Exercise: at which biaxial strain in the (0001) plane does the strain normal to the plane of GaInP2 (P3m1) reach 0.689 %, within 0.100 %? We answer this with calculations using r2SCAN in VASP 6.6.1. The allowed settings are -3, -1.5, +1.5 and +3 %. We cannot run a calculation at any other setting.

We start at +1.5 %. The result is −0.623 %.

We have a value that is too low. It is known that a crystal that is stretched in a plane usually gets thinner across it. This points to −1.5 % as the next setting. That run gives 0.667 %.

The result lies within the tolerance. We are done after two runs.